**Screening crystals of two elements for a target bulk modulus**

We searched among 9 crystals of two elements for one with a bulk modulus of 229.0 GPa, within 7.0 GPa, calculating the bulk modulus with revPBE in ABINIT for one candidate at a time.

Values of the mean nearest-neighbour distance for all candidates are available from earlier calculations and are listed below.

```
candidate,mean nearest-neighbour distance (Å)
AlIr (CsCl type),2.62
ZnTe (zinc blende),2.70
Si5C3 (P-43m),2.00
MgSe (rock salt),2.77
MgO (rock salt),2.14
ZnSe (zinc blende),2.51
Si3C5 (P-43m),1.75
SiC3 (P-4m2),1.70
AlRh (CsCl type),2.61
```

The choice of candidates was guided by earlier results for crystals of two elements, in which a larger mean nearest-neighbour distance mostly goes together with a lower bulk modulus. The first candidate, ZnSe, gives a bulk modulus of 50.4 GPa. As the value lies below the target, the search continued with SiC3, which has a smaller mean nearest-neighbour distance of 1.70 Å and gives 270.1 GPa. A straight line through the last two results puts the target at a mean nearest-neighbour distance of about 1.85 Å. Of those left, Si3C5 comes nearest (1.75 Å), and it gives 232.4 GPa. This crystal is therefore the one sought, and the search ended after three runs.